At which share of Ge replaced by Sb does the lattice parameter a of Ge3C (C2/m) reach 7.7137 Å, within 0.0300 Å? We answer this with PBE calculations in the unnamed code. Runs can be performed at 0, 3.33, 8.33 and 16.67 %, but not at any intermediate setting.

A first run at 16.67 % gives 8.0086 Å.

Starting from an extreme setting, the first result came out too high. This leaves the settings on one side only, and the next run, with 8.33 %, yields 7.7147 Å. The result falls within the tolerance, and no further runs are needed.